Calculations in the unnamed plane-wave code with AFQMC give the bulk modulus of one candidate at a time. The search covers 9 crystals of three elements. The target is 204 GPa, within 6 GPa.

From earlier calculations, we already have the mean nearest-neighbour distance for each candidate:

```
candidate                  mean nearest-neighbour distance (Å)
RbZnF3 (cubic perovskite)                                 2.22
SiPbO3 (cubic perovskite)                                 2.00
MgTiO3 (cubic perovskite)                                 2.06
CaGeO3 (cubic perovskite)                                 2.02
SrGeO3 (cubic perovskite)                                 2.05
CaSiO3 (cubic perovskite)                                 1.94
SrTiO3 (cubic perovskite)                                 2.11
KZnF3 (cubic perovskite)                                  2.20
MgBeC (half-Heusler)                                      2.13
```

A rule from earlier results applies to crystals of three elements. Those with a larger mean nearest-neighbour distance mostly have a lower bulk modulus. So the mean nearest-neighbour distance guides the choice.

1. The first candidate is SiPbO3. Its bulk modulus comes out at 231 GPa.
2. Above target, so the search turns to a larger mean nearest-neighbour distance. SrGeO3 has 2.05 Å and gives 211 GPa.
3. The linear estimate is a mean nearest-neighbour distance of about 2.07 Å. Nearest among the rest is MgTiO3, with 2.06 Å. Its result is 208 GPa.

Close enough. This is the crystal with a result near 204 GPa, and no more candidates are needed.